The question is: what biaxial strain in the (001) plane brings the band gap of MgZn2Be2O5 (Cm) to 2.40 eV, to within 0.01 eV? The calculations use PBEsol in SIESTA. Runs can be done at -3, -1.5, 0, +1.5 and +3 %, and at no other setting.

At 0 %, the first run gives 2.36 eV. The result is too low, and one point does not give a direction. A second run at +3 % gives 2.49 eV. The linear estimate from the last two runs is about +0.9 %. At +1.5 %, the nearest available setting, the result is 2.41 eV. No further runs are needed, because this value is within the tolerance. In total, the search took three runs.

The following table summarizes every run above, listed in the sequence in which it was done.

```
strain (%),band gap (eV)
0,2.36
3,2.49
1.5,2.41
```